Which of 9 crystals that contain calcium has a mean nearest-neighbour distance of 1.97 Å, to within 0.03 Å? The mean nearest-neighbour distance is calculated for one candidate at a time, with r2SCAN in VASP. We already know the mean atomic mass of all the candidates. The values are listed below.

| candidate | mean atomic mass (u) |
|---|---|
| Ca3WO6 (Fm-3m) | 40.0 |
| Ca3CdO4 (Cmmm) | 37.1 |
| CaPd2As2 (P4/mmm) | 80.6 |
| SrCaSi4 (P2/c) | 40.0 |
| Ca3AsPO8 (R3m) | 27.2 |
| RbKCa2F6 (Fm-3m) | 31.9 |
| CaAl2O4 (P2_1/m) | 22.6 |
| CaHfAl2O6 (P4/mmm) | 36.9 |
| BaCaTi2O6 (Amm2) | 36.9 |

Previous work on crystals that contain calcium shows that a higher mean atomic mass mostly comes with a larger mean nearest-neighbour distance, which gives us a sensible order in which to try the candidates.

For Ca3CdO4, the first candidate, the calculated mean nearest-neighbour distance is 2.38 Å. Since the value is too high, we try CaAl2O4, whose mean atomic mass is lower at 22.6 u. The result is 1.95 Å. The target of 1.97 Å is met within the tolerance, so this is the crystal we wanted.